To find which of 10 crystals of space group P3m1 reaches a density of 6.1 g/cm³ within 0.1 g/cm³, we ran r2SCAN+D3(BJ) calculations in GPAW 26.7.0, one candidate at a time. Each candidate's mean atomic mass was available before the search:

| candidate | mean atomic mass (u) |
|---|---|
| GaInBP3 | 48.05 |
| NbW2MoS8 | 67.75 |
| AlGaSeS | 51.93 |
| GaSbTeSe2 | 95.41 |
| Al4Se3S | 47.11 |
| Ga3As2P | 65.00 |
| Bi8TeSe3 | 169.70 |
| Zn2TeSe | 84.33 |
| TiSnSe3S | 72.59 |
| Ga3InN4 | 47.50 |

Earlier results had shown that, for crystals of space group P3m1, the mean atomic mass and density mostly rise together, a higher mean atomic mass going with a higher density. This informed the choice.

The first candidate was TiSnSe3S, and its density came out as 5.2 g/cm³. Since the result was too low, we chose GaSbTeSe2, with a higher mean atomic mass (95.41 u). Its result was 6.1 g/cm³. This was the crystal we were looking for, so the search ended after two runs.